### Searching crystals of two elements for a wanted volume per atom

This search asks which of 9 crystals of two elements reaches a volume per atom of 22.763 Å³, within 0.500 Å³. We use PBEsol in GPAW 26.7.0 and calculate one candidate at a time. To guide the search, we can use the mean atomic mass of each candidate, which is already known and given in the table.

```
candidate             mean atomic mass (u)
Fe3O4 (Fd-3m)                         33.1
LiIr3 (Imm2)                         145.9
Cd2Ge (antifluorite)                  99.1
HfC (P6_3/mmc)                        95.3
Ni3Sn (Cu3Au type)                    73.7
GeSn (Pmna)                           95.7
TiZn3 (Cu3Au type)                    61.0
Fe5B2 (C2/c)                          43.0
MgGa3 (Cu3Au type)                    58.4
```

For crystals of two elements, earlier results show that the mean atomic mass and the volume per atom mostly rise together, so that a higher mean atomic mass goes with a larger volume per atom. We used this trend to pick the next candidate. The first candidate is Fe5B2, and its volume per atom comes out as 9.356 Å³. Since we are below the target, we look for a higher mean atomic mass. For Cd2Ge it is 99.1 u, and the result is 22.501 Å³. This crystal is therefore the one we set out to find, with 22.763 Å³ as the target, and no further candidates needed checking.